Which thickness of a film with (10-10) faces gives AlN (wurtzite) a minimum direct gap of 2.543 eV, within 0.002 eV? We find out by calculation with rVV10 in Quantum ESPRESSO. The geometries come from an earlier relaxation with PBEsol. Only the settings 5.4, 8.1, 10.8 and 13.5 Å are open to us.

We begin at 10.8 Å. The result is 2.664 eV.

We are above the target. To learn the direction, a second run is needed. At 8.1 Å it gives 2.542 eV. This meets the target within the tolerance. The search took two runs.